In this protocol the biaxial strain in the (0001) plane is varied until the volume per atom of GeSiC2 (P3m1), calculated with r2SCAN in VASP, matches 11.41 Å³ within 0.03 Å³. The setup permits computations at -1, 0, +1 and +2 %, and no further settings are included in the series.

A first calculation at 0 % gives a value of 11.20 Å³.

As the current result is too low and stretching a crystal usually gives it more volume, the search continues on the side this indicates, with +2 %. That run gives 11.60 Å³.

The linear estimate from the last two runs places the target at roughly +1.1 %, so the next run is made at +1 %, the nearest setting available. It gives 11.40 Å³.

Since this falls inside the tolerance, the search ends, after three runs in total.